Search over pressure for a target change in volume per atom of LaScO3 (C2/m)

The aim is to find the pressure at which LaScO3 (C2/m) has a change in volume per atom of -7.0 % to within 0.3 %. Each run is a PBE calculation in VASP. Runs are restricted to 3, 6, 9 and 12 GPa, with no intermediate settings possible.

Starting from 3 GPa gives -2.6 %.

Too high a value from the first run, made at the outermost setting, leaves one side to search. Running 6 GPa next yields -4.8 %.

A straight line through the last two runs reaches the target at about 9.0 GPa. The nearest available setting is 9 GPa, which gives -6.8 %.

This is within the tolerance, so the search ends after three runs.